At which biaxial strain in the (001) plane does the mean nearest-neighbour distance of TiSi2 (Fddd) reach 2.5298 Å, within 0.0005 Å? I answer this question with PBEsol calculations in VASP. For this question, I am limited to 0, +1, +2 and +3 %.

My first run is at 0 %. The result is 2.5238 Å. My result is too low at this point. Since stretching a crystal usually moves its atoms apart, the next setting should be +2 %. It gives 2.5297 Å. This is within the tolerance, so the search ends here.